# Tuning the surface energy of CoSi2 (fluorite) by thickness of a film with (110) faces

The aim is to find the thickness of a film with (110) faces that brings the surface energy of CoSi2 (fluorite) to 1.878 J/m², to within 0.006 J/m². Calculations use PBEsol in the unnamed plane-wave code. Any run has to use one of 3.8, 5.6, 7.5 and 9.4 Å.

We start at 7.5 Å and obtain 1.996 J/m². Too high so far. To find the right direction, a second run at 9.4 Å is made, giving 2.002 J/m². That step went the wrong way, so the next run is at 5.6 Å, on the other side. It gives 1.965 J/m². Still short of the target, though in the right direction, we continue to 3.8 Å and get 1.880 J/m². That is close enough to the target of 1.878 J/m², and the search stops here.